Control of density in LaPd2P2 (I4/mmm) by biaxial strain in the (001) plane

At which biaxial strain in the (001) plane does the density of LaPd2P2 (I4/mmm) reach 7.489 g/cm³, within 0.010 g/cm³? This is answered by calculations with PET-OMat-S in UPET. Calculations are available only at the following settings: 0, +1.2, +2.4 and +3.6 %.

The search starts at 0 %. The result there is 7.735 g/cm³.

The current value is too high, and stretching a crystal usually lowers its density. Accordingly, +2.4 % is chosen next. It gives 7.559 g/cm³.

From a linear estimate based on the last two runs, the target should be reached at roughly +3.4 %. The nearest available setting is +3.6 %, so the next run is made there. It gives 7.483 g/cm³.

The target is reached within the tolerance after three runs, and the search ends here.

For reference, the runs described so far are listed below in chronological order.

| strain (%) | density (g/cm³) |
|---|---|
| 0 | 7.735 |
| 2.4 | 7.559 |
| 3.6 | 7.483 |